At which share of Ga replaced by Al does the band gap of MgGa4CdO8 (F-43m) reach 3.34 eV, within 0.06 eV? Calculations with LDA in VASP answer this. The data set covers 0, 25, 50, 75 and 100 % and no other settings.

The search begins at 0 %, with a result of 2.49 eV. The first run used a setting at one end of the range. Its result was too low. Only settings on one side are left. The next run uses 25 % and gives 2.72 eV. The last two runs give a linear estimate of about 92 %. The next run is at 100 %, the nearest available setting. It gives 3.75 eV. By a straight line through the last two points, the target lies at about 70 %. Nearest setting: 75 %. Result: 3.31 eV. This is within the tolerance. The search ends here.

The table below lists all runs described above, in the order they were made.

```
share replaced (%)	band gap (eV)
0	2.49
25	2.72
100	3.75
75	3.31
```